Target mean nearest-neighbour distance of RbCl (rock salt): scan over share of Cl replaced by Br

The task was to find the share of Cl replaced by Br at which the mean nearest-neighbour distance of RbCl (rock salt) reached 3.3195 Å, within 0.0080 Å. This was answered with calculations using PET-OMAD-S in UPET. The available settings were 0, 25, 50, 75 and 100 %, and no runs were made at other values.

Starting at 0 %, the calculation returned 3.2715 Å. The opening run sat at one end of the range of settings, and its result was too low. That left settings on one side only, and the run at 25 % that followed gave 3.3141 Å. This met the requirement, and no further runs were made.